Search among crystals that contain chlorine for a crystal with a given mean nearest-neighbour distance

The aim is to find, among 11 crystals that contain chlorine, a crystal whose mean nearest-neighbour distance is within 0.0300 Å of 2.0828 Å. Each candidate is calculated in turn with rev-vdW-DF2 in VASP. Known values of mean atomic mass for the candidates are given below.

```
candidate	structure	mean atomic mass (u)
FeClO	P2/c	35.76
CoAs2PCl2	C2	51.78
Na2CdCl2F2	P4/mmm	38.18
SCl	Aea2	33.76
ClF3	Cmc2_1	23.11
CrAlCl2O2	Pmm2	30.31
HgCl2	fluorite	90.50
CuSn2SbCl8	P4mm	58.86
PbHClO	C2/m	64.91
HfNCl	R-3m	75.98
SnPbCl2O2	Pc	71.47
```

Among crystals that contain chlorine, a higher mean atomic mass has mostly gone with a larger mean nearest-neighbour distance in earlier results. The choice is guided by this. The first candidate, SCl, gives 2.0342 Å. Too low. The next candidate has a higher mean atomic mass: FeClO, at 35.76 u, gives 2.0537 Å. It is thus the crystal sought, identified after two runs.